The aim is to identify which of 11 crystals of space group P-6m2 that contain silver has a Fermi velocity of 7.2 ×10⁵ m/s, within 0.3 ×10⁵ m/s. The Fermi velocity is calculated for one candidate at a time, using r2SCAN in VASP 6.6.1.

The mean nearest-neighbour distance of each candidate is known from earlier calculations and is listed below.

| candidate | mean nearest-neighbour distance (Å) |
|---|---|
| InCuAg2 | 2.76 |
| Al2NiAg | 2.53 |
| Al3Ag | 2.81 |
| Cu2AgSn | 2.54 |
| Co2CuAg | 2.56 |
| Ag3Pd | 2.84 |
| AgPd2Sn | 2.70 |
| In2CuAg | 2.80 |
| Ag2AuSn | 2.91 |
| InAg3 | 2.90 |
| TiAl2Ag | 2.79 |

Earlier results for crystals of space group P-6m2 that contain silver show that those with a larger mean nearest-neighbour distance mostly have a higher Fermi velocity. This relation is used to guide the choice of candidates.

The search begins with Ag3Pd. Its Fermi velocity is calculated to be 9.3 ×10⁵ m/s. As the result is too high, a candidate with a smaller mean nearest-neighbour distance is taken next. For InCuAg2 (2.76 Å), the calculation gives 11.1 ×10⁵ m/s. For InCuAg2, the value departs from the target rather than approaching it. This indicates that other factors besides the mean nearest-neighbour distance play a role. The search goes on. Being above the target, this result points to a crystal with a smaller mean nearest-neighbour distance. Co2CuAg, whose mean nearest-neighbour distance is 2.56 Å, gives 5.5 ×10⁵ m/s. Since the result falls short of the target, the next candidate should have a larger mean nearest-neighbour distance. AgPd2Sn, at 2.70 Å, is selected and yields 7.1 ×10⁵ m/s. This is the crystal that was sought, and the search concludes here.